One at a time, 8 crystals with the zinc-blende structure are examined with LDA in GPAW to find a crystal whose effective hole mass comes to 0.37 mₑ, within 0.01 mₑ. Previous calculations have established the band gap of all the candidates, which are summarised in the table below.

```
candidate	band gap (eV)
BP	1.155
GeC	1.576
AlAs	1.322
GaAs	0.451
BeTe	1.792
BAs	1.112
GaN	1.838
SiC	1.300
```

The choice of candidates is guided by a trend seen in earlier results for crystals with the zinc-blende structure, in which a larger band gap is mostly accompanied by a larger effective hole mass.

The search starts with BAs, which gives 0.23 mₑ. The last result lies below the target, which points to a crystal with a larger band gap. GeC, at 1.576 eV, produces 0.35 mₑ. Linear estimation gives a band gap of about 1.653 eV for the target. Among the candidates left, BeTe lies nearest at 1.792 eV, and its result is 0.27 mₑ. With BeTe, the value moved in the wrong direction, a reminder that the band gap is only a rough guide. The search proceeds. Since the value is too low, the next candidate should have a larger band gap. GaN, with 1.838 eV, gives 0.36 mₑ. That matches the target of 0.37 mₑ, so this crystal is the one being looked for.